One at a time, candidates from 9 crystals that contain magnesium are calculated with PBE in GPAW 26.7.0 until one shows a minimum direct gap of 1.226 eV, within 0.070 eV. The table below lists the formation energy of each candidate, taken from calculations made earlier.

```
candidate    structure  formation energy (eV/atom)
Mg3CdS4          Pm-3m                      -1.195
Mg2GeSe3         P-3m1                      -0.878
MgCdSn2S4         Amm2                      -0.620
Mg2HfSnO6         I4/m                      -2.273
Mg2Cd3TeSe4         Cm                      -0.818
Mg2Hg2Te3Se         Cm                      -0.584
Mg6ZnSnSe8        C2/m                      -1.002
MgZnHgTe3         P3m1                      -0.493
Mg2SeS             R3m                      -1.337
```

The choice of candidates rests on earlier results for crystals that contain magnesium: in these, a higher formation energy usually comes with a smaller minimum direct gap.

1. The search starts with Mg2Cd3TeSe4, which gives 1.041 eV.
2. The result is too low. The next candidate therefore has a lower formation energy: Mg6ZnSnSe8, at -1.002 eV/atom, which gives 1.445 eV.
3. A straight line through the last two results puts the target at a formation energy of about -0.902 eV/atom. Among the crystals left, Mg2GeSe3 comes nearest, with -0.878 eV/atom, and it gives 1.221 eV.

The value matches 1.226 eV within the tolerance, so this is the crystal sought.